Finding a match in Young's modulus among crystals that contain indium

The goal is to find, among 9 crystals that contain indium, a crystal whose Young's modulus is 399.6 GPa to within 7.0 GPa. The Young's modulus was computed with LDA in GPAW, candidate by candidate.

For each candidate, the formation energy is already available from earlier calculations:

```
candidate	structure	formation energy (eV/atom)
AlInO3	R32	-2.5623
In4SbP3	I-42m	-0.1716
TiIn3N4	Pm-3m	-0.2927
Ga3InSb4	P-4m2	-0.1158
InN	zinc blende	-0.1713
AlGaInAs3	P3m1	-0.3109
InAg3	Cu3Au type	-0.0602
Ga3InSb4	P-43m	-0.1185
Ti3InN4	Pm-3m	-1.3511
```

Looking at earlier results for crystals that contain indium, those with a higher formation energy tend to have a lower Young's modulus. I used that to pick candidates. First up: TiIn3N4, with a Young's modulus of 241.3 GPa. Too low means going to a lower formation energy. For Ti3InN4 (formation energy -1.3511 eV/atom) the result is 403.4 GPa. It's within the tolerance, so this is the one. Total: two runs.